In this example we search 10 crystals of space group P3m1 that contain silver for one with a volume per atom of 16.01 Å³, within 0.20 Å³. Each candidate's volume per atom is calculated in turn with MACE-MPA-0 in MACE 0.3.16. The following table gives the mean atomic mass of each candidate. These values are already known.

<table>
<tr><th>candidate</th><th>mean atomic mass (u)</th></tr>
<tr><td>CoCuAgIr</td><td>105.6</td></tr>
<tr><td>TlAgSe2</td><td>117.5</td></tr>
<tr><td>AlCoAg</td><td>64.6</td></tr>
<tr><td>Al2Cu2Ag2Au3</td><td>109.7</td></tr>
<tr><td>AlCuAg</td><td>66.1</td></tr>
<tr><td>AlAg</td><td>67.4</td></tr>
<tr><td>InAgAuPd3</td><td>123.2</td></tr>
<tr><td>InCoCuAg</td><td>86.3</td></tr>
<tr><td>AgAuPd2Sn</td><td>127.3</td></tr>
<tr><td>AlCuAg2</td><td>76.6</td></tr>
</table>

A helpful pattern from earlier results on crystals of space group P3m1 that contain silver is that a higher mean atomic mass usually comes with a larger volume per atom. We follow it when choosing. The search starts with InCoCuAg, for which we obtain 17.27 Å³. The result is above the target, so the next candidate should have a lower mean atomic mass. We choose AlCuAg2, with 76.6 u, and get 15.96 Å³. This lies within the tolerance, so we have found our crystal after two runs.